We want to find the biaxial strain in the (100) plane that brings the Fermi velocity of MnCoNiPd (Pmm2) to 2.86 ×10⁵ m/s, within 0.01 ×10⁵ m/s. The Fermi velocity is calculated with PBEsol, using VASP 6.6.1. Calculations can be run only at the following settings: 0, +0.75, +1.5 and +2.25 %.

A first run at +1.5 % gives 2.81 ×10⁵ m/s.
Since the result is too low and the direction is not known from a single run, we try +2.25 %. This gives 2.86 ×10⁵ m/s.
This meets the tolerance, and no further runs are needed.